# Which number of layers gives HfS2 (CdI2 type) the wanted ionisation energy

Runs with HSE06@PBE in GPAW were used to locate the number of layers at which the ionisation energy of HfS2 (CdI2 type) equals 6.866 eV to within 0.004 eV. These runs start from structures that had already been relaxed with PBE+D3(BJ). Calculations can only be done at 1, 2, 3 and 5 layers.

The first run, at 5 layers, gives 6.764 eV. The first result, taken at the outermost setting, was under the target. The search can only move one way from there, so 2 layers followed, giving 6.865 eV. The value is acceptably close to 6.866 eV, so no further runs are needed.